Search of crystals that contain caesium for a wanted Debye temperature

Among 10 crystals that contain caesium, one with a Debye temperature of 157.8 K, within 5.0 K, was to be found. Candidates were calculated one at a time with PET-OMat-S in UPET.

The following table lists the mean atomic mass of each candidate, as already known:

\begin{tabular}{lrr}
\hline
candidate & structure & mean atomic mass (u) \\
\hline
Cs2SnPbI3Cl3 & Pmmm & 108 \\
Cs2PtCl6 & Fm-3m & 75 \\
Cs4Cd3PbBr12 & Im-3m & 102 \\
Cs3SbAsI9 & P3m1 & 124 \\
Cs4Sb3As3 & Cm & 112 \\
CsCaCl3 & cubic perovskite & 56 \\
Cs2ZrPCl & P-6m2 & 85 \\
CsAlC2O6 & R-3 & 28 \\
CsRbICl & P4mm & 95 \\
Cs6ZnSe4 & P6\_3mc & 107 \\
\hline
\end{tabular}

For crystals that contain caesium, a higher mean atomic mass has been found in earlier results to go mostly with a lower Debye temperature. The choice was guided by this.

A value of 103.9 K was obtained for Cs4Sb3As3, the first candidate.

Too low a result was obtained, and the next candidate, CsRbICl, was picked for its lower mean atomic mass of 95 u. Its result is 104.2 K.

To bring the result up, Cs2PtCl6 was taken next, as its mean atomic mass of 75 u is lower. It gave 138.3 K.

By a linear estimate through the last two results, the target lies at a mean atomic mass of about 64 u. Among the remaining candidates, CsCaCl3 is closest, at 56 u, and gave 224.5 K.

No crystal meeting the criteria was identified in four runs. A mean atomic mass in the range 56 u to 75 u is indicated by the results and by the rule used for the search, but no candidate that has not yet been tried lies in that range. The best result, 138.3 K, was obtained for Cs2PtCl6.